The aim is to find, among 9 crystals that contain magnesium, one whose band gap comes to 2.06 eV, within 0.20 eV. I ran SCAN+rVV10 in VASP for one candidate at a time.

Each candidate's mean nearest-neighbour distance is known from earlier calculations and is given in the following table.

```
candidate    structure  mean nearest-neighbour distance (Å)
MgCu2SiSe3S         Cm                               2.2696
Mg2TeSe          I-42d                               2.6265
Mg2GeSnP4          I-4                               2.4023
MgCN2             R-3m                               1.4620
MgS           wurtzite                               2.4367
Mg2ZnS3          P-3m1                               2.5562
MgTiPt2         P4/mmm                               2.7150
MgHg3Se2S2         R3m                               2.5602
MgSiO3            Cmcm                               1.8391
```

Among crystals that contain magnesium, the earlier calculations mostly pair a larger mean nearest-neighbour distance with a smaller band gap. I applied this rule only to crystals that contain magnesium when choosing the next candidate. The first candidate was MgS. Its band gap came out as 4.15 eV. The value lies above the target, so I went on to MgTiPt2, whose mean nearest-neighbour distance is larger (2.7150 Å). It gave 0.00 eV. A linear estimate from the last two results points to a mean nearest-neighbour distance of about 2.5769 Å. Among those left, MgHg3Se2S2 with 2.5602 Å comes closest, and its result was 0.00 eV. Since the result was too low, the next candidate needed a smaller mean nearest-neighbour distance. I chose Mg2ZnS3, with 2.5562 Å, and got 2.09 eV. This crystal is the one I was looking for, so the search ends here.